The question here is which pressure brings the volume per atom of Ti2FeS4 (spinel) to 17.816 Å³, within 0.050 Å³. We answer it with optB88-vdW calculations in SIESTA 5.4.2. Runs are possible at 0, 2, 4 and 6 GPa, and at no other settings.

A first calculation at 0 GPa yields 18.190 Å³. With the current value too high, we can use a simple physical fact. Pressure lowers the volume per atom. Following this, the search moves to 4 GPa and obtains 17.472 Å³.

On a straight line through the last two points, the target sits at about 2.1 GPa. The closest setting available is 2 GPa, with a result of 17.816 Å³. That is close enough, and the search ends.